Here's the question. At what biaxial strain in the (010) plane does the band gap of W3MoSe8 (Pmm2) reach 0.867 eV, within 0.004 eV? We answer it with r2SCAN+rVV10 calculations in VASP. Before these runs, the structures had already been relaxed, using PBE+D3(BJ). Runs are possible at -1.5, -0.75, 0, +0.75 and +1.5 %. That's the full list.

We start at 0 %. That gives 0.907 eV. The value is too high. To see which way it moves, we need a second run. At -0.75 % it's 0.929 eV. Put a straight line through those two points. The target sits at roughly +1.36 %. We run +1.5 %, the nearest setting, and get 0.870 eV. Close enough to 0.867 eV. We can stop.